Calculations with LDA in VASP 6.6.1 are used to find, among 12 crystals of three elements, one whose refractive index equals 1.529 within 0.060. One candidate is calculated at a time. Before the present calculations, each structure was relaxed with PBE.

The band gap of each candidate is known from earlier calculations and is listed below.

```
candidate  structure  band gap (eV)
Al2AsP           R3m           1.30
Ba3CaBr8       Pm-3m           3.56
K2HfCl6        Fm-3m           3.86
ScAlN2          P3m1           3.08
CaClF         P4/nmm           5.43
Rb2HfCl6       Fm-3m           3.94
ScAlP2          P3m1           1.51
Na3LiF4        Pm-3m           6.11
NaLi3F4        Pm-3m           7.34
MgSiO3           R3c           4.90
Ba3CaF8        Pm-3m           5.69
YSc2F9         P-3m1           6.29
```

Among crystals of three elements, a larger band gap has mostly gone with a lower refractive index in earlier results, and the search uses this as a guide.

Calculated first, Al2AsP has a refractive index of 3.006.

As the result exceeds the target, the next candidate should have a larger band gap. Na3LiF4, with 6.11 eV, yields 1.387.

The straight line through the two most recent results reaches the target at a band gap of about 5.69 eV. Ba3CaF8, whose band gap of 5.69 eV is nearest, yields 1.537.

With this result the target of 1.529 is met within the tolerance, and this crystal is therefore the answer.